**Choosing among crystals that contain aluminium by band gap**

The task is to find, among 14 crystals that contain aluminium, one with a band gap of 0.842 eV within 0.050 eV. Candidates are calculated one after another using LDA in GPAW 26.7.0.

Earlier calculations have already provided the mean nearest-neighbour distance for all the candidates, which are listed here.

\begin{tabular}{lrr}
\hline
candidate & structure & mean nearest-neighbour distance (Å) \\
\hline
AlBP2 & P-4m2 & 2.10 \\
Al8CoNi3 & P4/mmm & 2.41 \\
AlInAsP & P3m1 & 2.45 \\
ZnAlAsS & R3m & 2.33 \\
AlSe & P-6m2 & 2.43 \\
Mg2TaAlO6 & P4/mmm & 1.97 \\
Al3NiRhRu & P4mm & 2.51 \\
AlCoNi & half-Heusler & 2.32 \\
Al2SbAs & P-4m2 & 2.51 \\
AlP & rock salt & 2.50 \\
AlB3P4 & P-43m & 2.04 \\
AlCuTe2 & P3m1 & 2.52 \\
Al4AsP3 & Amm2 & 2.36 \\
AlAuS2 & P-3m1 & 2.49 \\
\hline
\end{tabular}

Among crystals that contain aluminium, a larger mean nearest-neighbour distance has mostly gone with a smaller band gap in earlier results. This helps us decide which candidate to try.

We start with AlCoNi. Its band gap is calculated to be 0.000 eV.

Too low. A smaller mean nearest-neighbour distance should help, so AlB3P4 is next, with a mean nearest-neighbour distance of 2.04 Å. It gives 0.802 eV.

That is within the tolerance, so the search ends here after two runs.